The question is which of 10 crystals that contain sodium has a band gap of 2.09 eV, within 0.10 eV. The band gap is calculated with PBE in FLEUR, one candidate after the other. Structure relaxation was done with PBEsol prior to the calculations listed here.

Candidates and their known mean atomic mass:

<table>
<tr><th>candidate</th><th>mean atomic mass (u)</th></tr>
<tr><td>NaSi (C2/c)</td><td>26</td></tr>
<tr><td>NaInTe2 (I4/mcm)</td><td>98</td></tr>
<tr><td>NaInO2 (R-3m)</td><td>42</td></tr>
<tr><td>Na6ICl5 (Cmmm)</td><td>37</td></tr>
<tr><td>K5NaSe3 (P-62m)</td><td>51</td></tr>
<tr><td>KNaSb2O6 (R3)</td><td>40</td></tr>
<tr><td>Na7LiO4 (P-43m)</td><td>19</td></tr>
<tr><td>Na2HCl (R-3m)</td><td>21</td></tr>
<tr><td>Na3Ag2F5 (R-3m)</td><td>38</td></tr>
<tr><td>Na2YSe2F (Cmmm)</td><td>52</td></tr>
</table>

The search relies on a rule for crystals that contain sodium. From earlier results, those with a higher mean atomic mass mostly show a smaller band gap.

1. First candidate: Na7LiO4. Result: 2.20 eV.
2. The result is above the target. Next is Na2HCl, whose mean atomic mass is higher, at 21 u. It gives 4.05 eV.
3. The result for Na2HCl does not follow the rule of thumb. So mean atomic mass does not explain everything. The search continues. As the result is above the target, Na2YSe2F was chosen next for its higher mean atomic mass (52 u). This gives 1.25 eV.
4. A straight line through the last two results points to a mean atomic mass of about 43 u. So NaInO2, with 42 u, is next. This gives 2.09 eV.

This is the one that was looked for. The search stops after four runs.